For 10 yttrium vacancies, the defect formation energy is computed one by one with PBE using GPAW 26.7.0, until a value of 2.937 eV within 0.300 eV is found. For each candidate, the outward shift of the neighbours from earlier calculations is given in the table below.

| candidate | crystal structure | defect | mean outward shift of neighbours (Å) |
|---|---|---|---|
| LiYGa4 | P-6m2 | Y vacancy, cell of 35 atoms | −0.12 |
| YAl2InN4 | P-42m | Y vacancy, cell of 31 atoms | 0.09 |
| Y2C2IBr | – | Y vacancy (site 1 of 2), sheet, cell of 23 atoms | 0.10 |
| Y2SeO2 | P-3m1 | Y vacancy, cell of 29 atoms | 0.28 |
| YTaO4 | P2/c | Y vacancy, cell of 23 atoms | 0.16 |
| YB4 | P4/mbm | Y vacancy, cell of 39 atoms | 0.00 |
| YGa2 | P6/mmm | Y vacancy, cell of 23 atoms | 0.00 |
| YGa5Co | P4/mmm | Y vacancy, cell of 27 atoms | −0.13 |
| Y10Si3Ge3 | P-62m | Y vacancy (next to 3 Ge), cell of 31 atoms | 0.10 |
| Y2Te2S | – | Y vacancy, sheet, cell of 34 atoms | −0.09 |

Among yttrium vacancies, those with a larger outward shift of the neighbours have mostly been found to have a higher defect formation energy as well. The choice is guided accordingly.

The first crystal calculated is the Y vacancy in YAl2InN4, with a defect formation energy of 7.849 eV.

As the value lies above the target, the Y vacancy in Y2Te2S is selected, having a smaller outward shift of the neighbours of −0.09 Å. It gives 4.622 eV.

The value exceeds the target. Next, the Y vacancy in YGa5Co is chosen for its smaller outward shift of the neighbours (−0.13 Å), and 2.840 eV is obtained.

The crystal looked for is thus identified, its result matching the target of 2.937 eV.